The aim here is to find which of 12 crystals that contain lead has a band gap of 0.4 eV within 0.1 eV, calculating the band gap with HSE06 in VASP 6.6.1 for one candidate at a time. Before these calculations, all structures were relaxed with r2SCAN.

The following table gives the known mean atomic mass of each candidate.

```
candidate    structure  mean atomic mass (u)
Zn3PbSe4         Pm-3m                    90
HfTiPb2O6         I4mm                    74
Zn2Pb2SeS3        P3m1                    90
CsLaPb2O6       P4/mmm                    78
MgHgPb2As4         I-4                   117
BaSn2PbO6         Pmm2                    68
SnPb5Se3S3          Cm                   124
Cu2HgPbSeS3         Cc                    89
PbTe         NiAs type                   167
Ba2ZrPbO6        Fm-3m                    67
Ca2SnPbO6       P4/mmm                    50
HfPbO3            P4mm                    87
```

For crystals that contain lead, previous results indicate that the band gap is mostly smaller when the mean atomic mass is higher, and the search made use of this.

The first candidate is Ca2SnPbO6, whose band gap comes out as 1.5 eV.

Since the result lies above the target, the next candidate has a higher mean atomic mass. It is HfTiPb2O6, at 74 u, and it gives 3.7 eV.

The value for HfTiPb2O6 runs counter to the rule of thumb and moves away from the target, so the mean atomic mass alone does not settle the matter, and the search continues. Being too high, the result leads to SnPb5Se3S3, a candidate with a higher mean atomic mass of 124 u. Its calculation gives 0.7 eV.

To bring the value down, the search moves to a higher mean atomic mass and takes PbTe (167 u), which gives 0.4 eV.

This is the crystal the search was looking for, so no further candidates were examined.